To find a crystal among 17 crystals of three elements whose longitudinal speed of sound is 4.415 km/s, within 0.200 km/s, we run CHGNet 0.3.0 calculations in the chgnet package for one candidate at a time.

We begin from the mean nearest-neighbour distance of each candidate, known from earlier calculations and shown in the table below.

| candidate | mean nearest-neighbour distance (Å) |
|---|---|
| TaW2O8 (Cmmm) | 1.965 |
| SiGe3C4 (P-43m) | 1.937 |
| Mn4ZnO8 (C2/m) | 1.988 |
| ZnCd5O6 (P31m) | 2.130 |
| Re2MoO9 (Cmmm) | 1.898 |
| HfSO (P2_13) | 2.252 |
| ZrGeO4 (P2/c) | 1.937 |
| CaCuO2 (P4/mmm) | 2.081 |
| SrSnO3 (cubic perovskite) | 2.228 |
| HfV3O8 (P2/m) | 1.916 |
| AlIn3N4 (R3m) | 2.071 |
| CdNiO2 (R-3m) | 2.208 |
| Cs2SnF6 (P-3m1) | 2.278 |
| GeSnO4 (Cmmm) | 1.953 |
| WMoO6 (P4/mmm) | 1.925 |
| Zr3WO8 (P1) | 2.105 |
| HfGeO4 (Pmn2_1) | 1.967 |

Earlier results help here. Among crystals of three elements, those whose mean nearest-neighbour distance is larger mostly have a longitudinal speed of sound that is lower, and this guides the choice. The first candidate is Re2MoO9, and its longitudinal speed of sound comes out as 6.639 km/s. This is too high, so we turn to a crystal with a larger mean nearest-neighbour distance: Zr3WO8, with 2.105 Å. It gives 5.845 km/s. Being above the target, this points to a larger mean nearest-neighbour distance, so we try HfSO at 2.252 Å. It yields 3.945 km/s. A linear estimate from the last two results suggests a mean nearest-neighbour distance near 2.216 Å. The closest remaining candidate is CdNiO2, at 2.208 Å, which yields 4.461 km/s. That settles the search: this crystal is the one that was looked for.